# Selection of a crystal by effective electron mass from crystals of four elements

Which of 12 crystals of four elements has an effective electron mass of 0.12 mₑ, within 0.02 mₑ? To answer this, PW91 calculations in GPAW 26.7.0 were run for one candidate at a time. The geometries came from an earlier relaxation with PBE.

The table below records the minimum direct gap of each candidate, taken from earlier calculations.

```
candidate           minimum direct gap (eV)
Cu3TeS3Cl (R3m)                       0.951
Ca4Al6SO12 (I-43m)                    3.739
Mg2Zn3Hg3S8 (P3m1)                    0.374
Al5Ga2BN8 (P3m1)                      3.012
Na2SbH2I (Pm)                         1.008
Al3Ga2InN6 (Cm)                       1.974
ZrTiSn2O6 (P4mm)                      2.407
LiAg3Br2Cl2 (P4mm)                    2.381
Al6Cd4SO12 (I-43m)                    2.754
SrAgAsS3 (Cc)                         2.074
KLaHf2O6 (Amm2)                       3.817
ZnAl2P2I2 (C2)                        1.590
```

Among crystals of four elements, a larger minimum direct gap had mostly gone with a larger effective electron mass in earlier results. The search used this as a guide, within crystals of four elements only. The first calculation, for Ca4Al6SO12, returned 0.44 mₑ. Too high. A smaller minimum direct gap was sought, and SrAgAsS3, at 2.074 eV, gave 0.68 mₑ. Against expectation, SrAgAsS3 moved the result away from the target, showing that the minimum direct gap did not account for everything. The search continued. Since the value exceeded the target, Mg2Zn3Hg3S8 was chosen for its smaller minimum direct gap of 0.374 eV. Its result was 0.11 mₑ. The result for Mg2Zn3Hg3S8, 0.11 mₑ, met the target of 0.12 mₑ. The search ended after three runs.